**Finding the biaxial strain in the (001) plane that sets the volume per atom of HfTiW2Si4 (Pm)**

For HfTiW2Si4 (Pm), the biaxial strain in the (001) plane is changed until the volume per atom is 14.96 Å³, within 0.02 Å³. All runs are done with PBEsol in VASP. Only the values -1, -0.5, 0, +0.5 and +1 % can be sampled in the calculations.

The search begins at -1 %, which gives 14.71 Å³. The value is too low at this point. We moved to -0.5 %, since stretching a crystal usually gives it more volume. The new value is 14.79 Å³. The last two runs, joined by a straight line, point to about +0.56 %. At +0.5 %, the nearest available setting, the result is 14.95 Å³. The value is within the tolerance. No further runs are needed. The search took three runs.